Which of 10 point defects in crystals that contain manganese has a substitution energy of 0.66 eV, within 0.06 eV? We calculate the substitution energy one candidate at a time with PET-OMat-S in UPET.

The change in volume per atom of each candidate is known from earlier calculations and is listed in the following table.

| candidate | crystal structure | defect | change in volume (%) |
|---|---|---|---|
| MnRhSb | half-Heusler | In-doped, cell of 24 atoms | 0.5 |
| Mn2CoGe | F-43m | Mo-doped, cell of 32 atoms | 1.4 |
| MnGa2S4 | I-4 | Pb-doped, cell of 35 atoms | 3.4 |
| BaMn2As2 | I4/mmm | Sr-doped, cell of 25 atoms | -1.1 |
| Mn2IrGe | F-43m | Sn-doped, cell of 32 atoms | 1.6 |
| MgMnTeSe | Cm | Bi-doped, cell of 32 atoms | 2.7 |
| MnZn | CsCl type | Cu-doped, cell of 32 atoms | -0.2 |
| CaMn2Sb2 | P-3m1 | Sn-doped, cell of 30 atoms | -0.1 |
| MnSiN2 | Pna2_1 | In-doped, cell of 32 atoms | 2.8 |
| MgMn2Te3 | P-3m1 | Cu-doped, cell of 36 atoms | -1.1 |

The choice of candidates was guided by earlier results for point defects in crystals that contain manganese, in which a larger change in volume per atom mostly came with a higher substitution energy.

We begin with Pb-doped MnGa2S4, which gives 1.63 eV. The value exceeds the target, so the next candidate has a smaller change in volume per atom. This is Sn-doped Mn2IrGe, with 1.6 %, and it gives 0.80 eV. Following a linear estimate of about 1.3 % for the change in volume per atom, we choose Mo-doped Mn2CoGe, the closest remaining candidate at 1.4 %, and obtain 0.68 eV. Its value matches the target of 0.66 eV within the tolerance, so this crystal is the one the search was looking for.